We want to find the strain along [001] under uniaxial stress at which GaInSbN (Pmc2_1) has a uniaxial stress of 1.293 GPa, allowing 0.200 GPa either way. Each run is a calculation with PBEsol in the unnamed plane-wave code. Runs are available at -2, -1, +1 and +2 % and at no other settings.

To begin, we try +2 %. The result is 2.372 GPa. A value that is too high can be corrected with some basic physics: more stretching needs more tensile stress. So we move to -1 %. This gives -1.151 GPa. Drawing a straight line through the last two results, we expect the target near +1.1 %. We run at +1 %, the closest setting we can use, and get 1.178 GPa. That result is close enough to 1.293 GPa, and we can stop.